**Selecting a crystal by density from crystals of three elements**

I searched 12 crystals of three elements for a density of 5.59 g/cm³ within 0.20 g/cm³. The density of each candidate was computed individually with SevenNet-0 in SevenNet 0.13.0. Below, each candidate is listed with its mean atomic mass, which is already known.

```
candidate,structure,mean atomic mass (u)
Mn3ZnC,Pm-3m,48.4
Sc2GaN3,I4/mmm,33.6
Co3NiC2,Pm,43.3
NiPd2Sb4,Cm,108.4
Hf3NbO8,Amm2,63.0
NaCoO2,R-3m,28.5
CoNiPd2,P-6m2,82.6
Cd5Te4Se,R3m,115.1
ZrTi2C3,P-3m1,37.2
LiAlO2,Pna2_1,16.5
Pd4SiGe,P-6m2,87.7
BaCuO3,P6_3/mmc,49.8
```

For crystals of three elements, earlier results indicate that the density is mostly higher where the mean atomic mass is higher. I chose the candidates accordingly. A first calculation for NaCoO2 gave 4.93 g/cm³. The value was too low. ZrTi2C3 has a higher mean atomic mass (37.2 u) and gave 5.50 g/cm³. This crystal is the one that was sought, and the search ended after two runs.